Goal: a defect formation energy of 7.1 eV ± 0.2 eV among 15 oxygen vacancies. Candidates are calculated one by one (r2SCAN, the unnamed code). The table lists the maximum shift of a host atom of every candidate, as known from earlier calculations.

| candidate | crystal structure | defect | max. shift of a host atom (Å) |
|---|---|---|---|
| TiRuO4 | P-42_1m | O vacancy (next to 2 Ru and 1 Ti), cell of 23 atoms | 0.300 |
| Al2Ga2GeO8 | C2/m | O vacancy (next to 1 Al and 2 Ga), cell of 38 atoms | 0.244 |
| GeSn3O8 | Cmmm | O vacancy (site 1 of 3), cell of 47 atoms | 0.166 |
| Al2O3 | C2/m | O vacancy (site 2 of 3), cell of 59 atoms | 0.140 |
| ZrO2 | P4_2/nmc | O vacancy, cell of 47 atoms | 0.168 |
| Nb2O5 | – | O vacancy (site 4 of 5), sheet, cell of 27 atoms | 0.294 |
| KTaO3 | cubic perovskite | O vacancy, cell of 39 atoms | 0.066 |
| ScAlO3 | R3c | O vacancy, cell of 69 atoms | 0.051 |
| Ag2P2O7 | C2/m | O vacancy (site 2 of 3), cell of 32 atoms | 0.396 |
| Ca2VO3 | C2/m | O vacancy (next to 3 Ca and 3 V), cell of 47 atoms | 0.054 |
| Mg2V2O7 | C2/m | O vacancy (4-fold site), cell of 32 atoms | 0.619 |
| ZnBe5O6 | Cm | O vacancy (site 1 of 6), cell of 35 atoms | 0.039 |
| Cd3Cu2Sn3O8 | C2 | O vacancy (next to 1 Cu and 1 Sn), cell of 31 atoms | 0.589 |
| K2TaNbO6 | P4/mmm | O vacancy (next to 1 Nb and 1 Ta), cell of 29 atoms | 0.098 |
| Ti2NbWO8 | Cm | O vacancy (site 8 of 8), cell of 35 atoms | 0.698 |

Guide: for oxygen vacancies, earlier results show a lower defect formation energy mostly where the maximum shift of a host atom is larger.

The first run, for the O vacancy in ZrO2, gives 0.6 eV. Too low. Next is the O vacancy in ZnBe5O6, whose maximum shift of a host atom is smaller (0.039 Å). Result: 8.0 eV. The last two results, joined by a straight line, point to a maximum shift of a host atom near 0.055 Å. The O vacancy in Ca2VO3, at 0.054 Å, comes nearest and gives 6.4 eV. Too low, hence the O vacancy in ScAlO3, with maximum shift of a host atom 0.051 Å, which is smaller. It gives 7.1 eV. The result meets 7.1 eV within the tolerance, and this crystal is the one looked for.